The aim here is a volume per atom of 13.493 Å³ for W3MoO12 (P4), accurate to 0.030 Å³, and the setting to vary is the biaxial strain in the (100) plane. All runs use PBEsol in the unnamed code. We should keep in mind that runs can only be made at the following settings: -3, -2, -1 and 0 %.

We begin at -3 % and obtain 12.832 Å³.

The value so far is too low. Since stretching a crystal usually gives it more volume, the next setting should lie on the side this indicates, and so we take -2 %, which gives 13.045 Å³.

A straight line through the last two runs reaches the target at about +0.1 %. The nearest available setting is 0 %, and it gives 13.511 Å³.

This result is within the tolerance, so the search is finished.